Among 9 point defects in crystals that contain oxygen, we look for one whose defect formation energy lies within 0.30 eV of 1.29 eV. The calculations use SIESTA at the optB88-vdW level, one candidate at a time.

Each candidate's maximum shift of a host atom has already been calculated. The values are summarised in the table below.

| candidate | crystal structure | defect | max. shift of a host atom (Å) |
|---|---|---|---|
| Au2O | Pn-3m | Au interstitial, cell of 25 atoms | 1.5 |
| SiPb6O8 | P6_3mc | Si-on-Pb antisite (site 1 of 2), cell of 30 atoms | 0.5 |
| IrO2 | P4_2/mnm | O interstitial, cell of 25 atoms | 0.7 |
| Na2CaOF2 | P4/mmm | Na vacancy, cell of 23 atoms | 0.2 |
| CaCl2O4 | – | O vacancy, sheet, cell of 27 atoms | 0.6 |
| NbAlO4 | P2_12_12 | O vacancy (next to 1 Al and 2 Nb), cell of 23 atoms | 0.4 |
| Ba2NbSnO6 | P4/mmm | Ba vacancy, cell of 29 atoms | 0.2 |
| Ru3PbO8 | Cmmm | O vacancy (next to 1 O, 1 Pb and 2 Ru), cell of 23 atoms | 0.8 |
| Si3SnO8 | Cmmm | Si vacancy (site 1 of 2), cell of 23 atoms | 0.3 |

For point defects in crystals that contain oxygen, earlier calculations indicate that a lower defect formation energy mostly accompanies a larger maximum shift of a host atom. The candidates are ranked accordingly.

We begin with the O interstitial in IrO2, which gives 2.94 eV. As the value exceeds the target, a crystal with a larger maximum shift of a host atom is chosen next. This is the O vacancy in Ru3PbO8, at 0.8 Å, and the result is 2.44 eV. Too high. The next choice is the Au interstitial in Au2O, whose maximum shift of a host atom of 1.5 Å is larger, and it yields 1.44 eV. As this falls within the tolerance, the search ends with this crystal after three runs.